Target heat capacity at 300 K among crystals of space group R-3m

Among 11 crystals of space group R-3m, a crystal with a heat capacity at 300 K of 25.8 J/(K·mol of atoms), within 0.3 J/(K·mol of atoms), is sought. Each candidate is calculated in turn with PET-OMAD-S using UPET.

Each candidate is listed below with its mean atomic mass, which is already known.

| candidate | mean atomic mass (u) |
|---|---|
| NaTiS2 | 34 |
| NaInS2 | 50 |
| GaAlN2 | 31 |
| TiAl2B6 | 19 |
| GaInN2 | 53 |
| AgInTe2 | 119 |
| Ta2AlB6 | 50 |
| RbLaSe2 | 96 |
| InAlN2 | 42 |
| NaSbN2 | 43 |
| KLaS2 | 61 |

The choice of candidates follows a trend seen in earlier results for crystals of space group R-3m, where a higher mean atomic mass mostly goes with a higher heat capacity at 300 K.

The search starts with NaSbN2, which gives 19.8 J/(K·mol of atoms).

Too low. Moving to a higher mean atomic mass, the next candidate is RbLaSe2 (96 u), with a result of 24.7 J/(K·mol of atoms).

A straight line through the last two results puts the target at a mean atomic mass of about 108 u. Of the remaining candidates, AgInTe2 comes nearest (119 u) and gives 25.6 J/(K·mol of atoms).

This crystal therefore meets the criterion, and the search stops after three runs.